Tuning the minimum direct gap of Si3SnO8 (C2/m) by biaxial strain in the (010) plane

For Si3SnO8 (C2/m), we search for the biaxial strain in the (010) plane that gives a minimum direct gap of 5.744 eV within 0.020 eV. The runs use HSE06@PBE in GPAW. Structural relaxation was done separately, with r2SCAN. Calculations are available only at -3, -2, -1 and 0 %.

The search begins at 0 %, with a result of 5.475 eV. The search began at an end of the available settings. That result falls short of the target. The next candidate is -2 %, on the only side left. It yields 5.732 eV. The tolerance is met, and the search ends here.